The target is a mean nearest-neighbour distance of 1.883 Å for SiC (P6_3mc), within 0.001 Å. To find the biaxial strain in the (0001) plane that gives it, runs with PBE in VASP were made. For this search, the permitted settings are -0.8, 0, +0.8 and +1.6 % and no others.

Starting at 0 %, the calculation yields 1.895 Å. Because stretching a crystal usually moves its atoms apart, a value that is too high calls for a move toward -0.8 %. The run there gives 1.883 Å. That is close enough to 1.883 Å, so the search stops after two runs.